Searching among crystals of space group F-43m that contain molybdenum for a chosen bulk modulus

Among 10 crystals of space group F-43m that contain molybdenum, is there one whose bulk modulus comes to 193.5 GPa, within 3.0 GPa? The bulk modulus of each candidate is worked out in turn, using PET-OMAD-S in UPET.

Earlier calculations already give the formation energy of each candidate, as the table below shows.

```
candidate  formation energy (eV/atom)
TaW2Mo                         -0.095
NbRuMo2                        -0.044
TiAlWMo                        -0.098
TiV4Mo                         -0.007
NbWMo2                         -0.055
NbV4Mo                         -0.013
TaRuWMo                        -0.105
TiNbMo2                        -0.092
TaV4Mo                         -0.061
NbVMo2                         -0.084
```

Among crystals of space group F-43m that contain molybdenum, a higher formation energy has usually gone together with a lower bulk modulus. That pattern steers the search.

Beginning with TiNbMo2, we obtain a bulk modulus of 188.1 GPa. The result falls short, pointing to a crystal with a lower formation energy. We take TiAlWMo, at -0.098 eV/atom, and obtain 192.0 GPa. This is the crystal being sought, so the search ends here.